Among 10 crystals that contain caesium, we want one with a minimum direct gap of 3.89 eV, give or take 0.10 eV. The calculations use HSE06+D3(BJ) in VASP and treat one candidate per run. The geometries used here come from an earlier relaxation with r2SCAN. Each candidate's mean atomic mass is known in advance. The values are:

```
candidate                   mean atomic mass (u)
Cs3Bi (Fm-3m)                              151.9
CsSrH3 (cubic perovskite)                   44.7
CsI (rock salt)                            129.9
CsPbI3 (P4/mbm)                            144.2
CsPbI3 (cubic perovskite)                  144.2
CsSnCl3 (cubic perovskite)                  71.6
CsBaH3 (cubic perovskite)                   54.7
CsCdCl3 (cubic perovskite)                  70.3
CsCaH3 (cubic perovskite)                   35.2
CsGeI3 (P4/mbm)                            117.2
```

For crystals that contain caesium, earlier results suggest that the minimum direct gap is mostly smaller when the mean atomic mass is higher. The choice of candidates follows this trend.

Our first calculation, for CsBaH3, gives a minimum direct gap of 3.15 eV. The result is below the target. We move to a crystal with a lower mean atomic mass, CsCaH3 at 35.2 u, and obtain 4.32 eV. Drawing a straight line through the last two results, we expect the target near a mean atomic mass of 42.4 u. The closest remaining candidate is CsSrH3 at 44.7 u, which gives 3.86 eV. That settles it after three runs: this crystal is the one we were looking for.